We look for the biaxial strain in the (001) plane at which TaWSiC (C2/m) has a density of 12.64 g/cm³, within 0.03 g/cm³. All runs use PBEsol in VASP 6.6.1. The available settings are limited to -1.2, 0, +1.2 and +2.4 %.

Starting at 0 % gives 13.06 g/cm³. The value so far is too high. Since stretching a crystal usually lowers its density, the next run used +1.2 %, which gave 12.85 g/cm³.

A linear estimate from the last two runs puts the target near +2.4 %. We run at +2.4 %, the closest available setting, and get 12.63 g/cm³. The target, 12.64 g/cm³, is met within tolerance. Search complete.

Runs to date, in order of execution:

```
strain (%)	density (g/cm³)
0	13.06
1.2	12.85
2.4	12.63
```